Search among crystals that contain tellurium for a set band gap

Question: which of 16 crystals that contain tellurium has a band gap of 0.68 eV, within 0.10 eV? The band gap is calculated for one candidate at a time, with HSE06@PBE in GPAW 26.7.0. Relaxation of the structures was done separately, with PBEsol, before the runs listed here. Known mean atomic masses of the candidates:

| candidate | structure | mean atomic mass (u) |
|---|---|---|
| Ba2TeO5 | C2/c | 60.3 |
| Sr2GeTe3 | P-3m1 | 105.1 |
| MgCdTe2 | I-42d | 98.0 |
| Cd4HgTe5 | Imm2 | 128.8 |
| WTeO6 | P4/mmm | 50.9 |
| ZnPbTe2 | R3m | 131.9 |
| LaInTeSe | R3m | 115.1 |
| K2HgSnTe4 | I-42m | 113.5 |
| Pb8Te4Se3S | C2/m | 152.3 |
| Zn4TeSe2S | P3m1 | 72.4 |
| MgHgTe2 | R3m | 120.0 |
| CaTe | zinc blende | 83.8 |
| Cd3TeSe2 | Cm | 103.8 |
| MgCd2Te3 | Imm2 | 105.3 |
| Cs2TeCl6 | Fm-3m | 67.3 |
| Pb2TeS | C2/m | 143.5 |

For crystals that contain tellurium, earlier results link a higher mean atomic mass with a smaller band gap in most cases. Candidates are picked with this in mind. For MgCdTe2, taken first, the band gap is 2.34 eV. The result is above target. Next comes Pb2TeS, whose mean atomic mass is higher at 143.5 u, and it gives 0.84 eV. A straight line through the last two results puts the target at a mean atomic mass of about 148.4 u. Nearest among those left is Pb8Te4Se3S (152.3 u), which gives 0.74 eV. It meets the target of 0.68 eV. This is the crystal sought.